We look for a crystal among 14 crystals that contain mercury with a minimum direct gap of 1.153 eV. A deviation of up to 0.070 eV is accepted. Each candidate is calculated separately with VASP at the HSEsol level. Structure relaxation was done separately, with PBEsol.

The table below gives the known mean atomic mass of each candidate.

| candidate | mean atomic mass (u) |
|---|---|
| HgSnS2 (P-4m2) | 96 |
| MgHg2SeS2 (P3m1) | 95 |
| Cd3HgSe4 (P-43m) | 107 |
| HgPdP4 (Pc) | 72 |
| Mg2HgTe3 (P3m1) | 105 |
| HgPbTe2 (P3m1) | 166 |
| MgHgS2 (P-4m2) | 72 |
| CdHg2Te3 (P3m1) | 149 |
| ZnHgTeSe (P3m1) | 118 |
| ZnHgTeSe (Pmm2) | 118 |
| HgCdTe2 (P-4m2) | 142 |
| HgS (zinc blende) | 116 |
| MgHgSe2 (P3m1) | 96 |
| BeHgS2 (P-4m2) | 68 |

Earlier results for crystals that contain mercury show a trend. Those with a higher mean atomic mass mostly have a smaller minimum direct gap. We use this to guide the choice.

We start with ZnHgTeSe (P3m1). The result is 0.547 eV. The value falls short. MgHg2SeS2 has a lower mean atomic mass, namely 95 u. We calculate it and get 0.679 eV. The result is below the target. The next candidate should have a lower mean atomic mass. We take HgPdP4, whose mean atomic mass is 72 u, and get 1.150 eV. With 1.150 eV, HgPdP4 is close enough to 1.153 eV. We stop here after three runs.